The task is to find the strain along [100] under uniaxial stress at which Ti2NbN3 (Immm) has a density of 6.396 g/cm³, allowing a deviation of 0.004 g/cm³. To do so, we perform calculations with PBE in VASP. The calculations can be carried out only at the following settings: -1.5, -0.75, 0, +0.75 and +1.5 %.

To begin with, we try 0 %, and the result is 6.378 g/cm³. Our result is too low, and we use what is known to decide the next step. As stretching a crystal usually lowers its density, the appropriate setting is -1.5 %. With it we obtain 6.420 g/cm³. A straight line through the last two results reaches the target at about -0.64 %. The nearest available setting is -0.75 %, which gives 6.399 g/cm³. The value agrees with the target of 6.396 g/cm³ within the tolerance, which concludes the search after three runs.